Which of 13 crystals that contain sulfur has a band gap of 3.17 eV, within 0.20 eV? Band gap is calculated one candidate at a time with G0W0@PBE in VASP 6.6.1. The input structures are r2SCAN relaxed structures. Each candidate with its known mean atomic mass:

```
candidate,mean atomic mass (u)
KPH2SO3 (Cm),19.02
MgSnS3 (Cm),47.84
Rb2Pt3S4 (Fmmm),98.27
AlGaS3 (R3c),38.58
PtS (P4_2/mmc),113.57
SrCaS2 (P4/mmm),47.95
Na3SbSeS3 (R3m),45.74
BaTiS3 (P3m1),56.28
Mg3HgSe2S2 (P3m1),61.95
ZnS (zinc blende),48.72
Sn4Se7S (C2),88.31
ZnCd2HgS4 (P3m1),77.38
NaCSN (R3m),20.27
```

In earlier results for crystals that contain sulfur, the band gap is mostly smaller when the mean atomic mass is higher. This is used to pick candidates.

Run 1 is ZnCd2HgS4, with band gap at 1.21 eV. The value lies below the target, and a candidate with a lower mean atomic mass is taken: ZnS (48.72 u), which gives 3.31 eV. It is within tolerance, so this is the crystal sought.